## Which of the crystals of space group R-3m has the wanted band gap

I wanted one of 13 crystals of space group R-3m with a band gap of 2.5 eV, within 0.2 eV. The candidates were calculated one by one with revTPSS in VASP 6.6.1.

From earlier calculations we already know the formation energy of every candidate:

```json
[
  {"candidate": "K4ZnP2", "formation energy (eV/atom)": -0.393},
  {"candidate": "CoRh", "formation energy (eV/atom)": 0.089},
  {"candidate": "K4CdP2", "formation energy (eV/atom)": -0.345},
  {"candidate": "Ca2MgP2O8", "formation energy (eV/atom)": -2.726},
  {"candidate": "CdSiN2", "formation energy (eV/atom)": 0.469},
  {"candidate": "CdGeN2", "formation energy (eV/atom)": 0.768},
  {"candidate": "HfSi5N8", "formation energy (eV/atom)": -0.963},
  {"candidate": "NaHF2", "formation energy (eV/atom)": -2.149},
  {"candidate": "Si5SnN8", "formation energy (eV/atom)": -0.732},
  {"candidate": "CoPt", "formation energy (eV/atom)": 0.029},
  {"candidate": "K4ZnAs2", "formation energy (eV/atom)": -0.443},
  {"candidate": "Na2CdSe2O6", "formation energy (eV/atom)": -1.173},
  {"candidate": "AgSn", "formation energy (eV/atom)": -0.028}
]
```

Earlier results for crystals of space group R-3m show that a higher formation energy mostly goes with a smaller band gap, so that's a useful guide for picking the next candidate.

I started with CdSiN2, which gives 0.0 eV. That's too low, so next is a crystal with a lower formation energy: Si5SnN8, at −0.732 eV/atom. It gives 2.5 eV. This one meets the target of 2.5 eV, so the search ends here after two runs.